At which pressure does the lattice parameter c of Co3MoSi3Ge (R3) reach 8.16 Å, within 0.01 Å? This is answered by calculations with PET-OMat-S in UPET 0.3.1. The possible settings for a run are limited to 0, 2, 4 and 6 GPa, so the answer has to be found among these values.

A first calculation at 0 GPa returns 8.19 Å.

Because pressure usually shortens the lattice parameters, a result that is too high tells us which side to search next. The protocol takes 2 GPa and obtains 8.16 Å.

The deviation from the target is now within the tolerance. The search therefore ends after two runs.